Which of the crystals that contain silicon has the minimum direct gap we are after?

Among 10 crystals that contain silicon, we calculate the minimum direct gap of one candidate at a time with PBEsol in Quantum ESPRESSO, looking for one within 0.10 eV of 3.51 eV.

The table below collects the mean nearest-neighbour distance of each candidate, taken from earlier calculations.

```
candidate  structure  mean nearest-neighbour distance (Å)
SiO2             R32                                 1.62
SrSi6N8         Imm2                                 1.78
ZrSi2C3       P6_3mc                                 1.94
GaSiCN          P3m1                                 1.86
BaGaSiH         P3m1                                 2.13
Si7Ge             Cm                                 2.35
Zr2HfSiO8       C2/m                                 1.91
Sr2Si           Pnma                                 3.16
Si5Ge          I-4m2                                 2.36
Si5GeN8        F-43m                                 1.83
```

Among crystals that contain silicon, a larger mean nearest-neighbour distance has mostly gone together with a smaller minimum direct gap in earlier results. That helps decide which candidate to try. The search begins with Si5Ge, giving 0.49 eV. The result is below the target, so we turn to a crystal with a smaller mean nearest-neighbour distance, namely SrSi6N8 (1.78 Å), which gives 3.51 eV. This crystal fits the target of 3.51 eV, and the search ends here.